The runs below seek the thickness of a film with (11-20) faces at which Al2CS (R3m) has a band gap of 0.86 eV, within 0.03 eV. All of them were carried out with PBE in the unnamed plane-wave code. The settings available for runs are 3.5, 6.9, 10.4 and 13.8 Å, and each run uses exactly one of them.

Starting at 10.4 Å, the value obtained is 0.95 eV. The result is too high, but one run cannot show which way the setting should change, so the next calculation is done at 3.5 Å. It gives 1.85 eV. The last change went the wrong way. A run on the other side, at 13.8 Å, returns 0.87 eV. This is within the tolerance of the target, so the search ended here after three runs.